To identify which of 14 crystals of three elements has a transverse speed of sound of 2.399 km/s within 0.100 km/s, we calculate the candidates one at a time with optB88-vdW in SIESTA. The table below lists the mean nearest-neighbour distance of each candidate from earlier calculations.

```
candidate,mean nearest-neighbour distance (Å)
BaAgAs (P-6m2),2.95
SrPbF4 (R-3m),2.51
ZnCd3O4 (Pm-3m),2.33
Mg3ZnO4 (Pm-3m),2.14
ZnNi2Re (Pmmm),2.56
SrYPb6 (Fm-3m),3.52
AlBP2 (R3m),2.11
BaSrF4 (R-3m),2.53
YAlN2 (P3m1),2.02
AlIn3N4 (P-43m),2.04
KTaO3 (cubic perovskite),2.17
Mg4Se3S (Pm-3m),2.73
TiCo2Sn (Heusler),2.64
BaLiAs (P-6m2),2.91
```

The choice follows a trend from earlier results for crystals of three elements: those with a larger mean nearest-neighbour distance mostly show a lower transverse speed of sound.

1. The first candidate, AlBP2, gives 5.322 km/s.
2. The value exceeds the target, and we choose BaLiAs, whose mean nearest-neighbour distance is larger at 2.91 Å. It gives 2.320 km/s.

This crystal therefore matches the target of 2.399 km/s, and the search stops after two runs.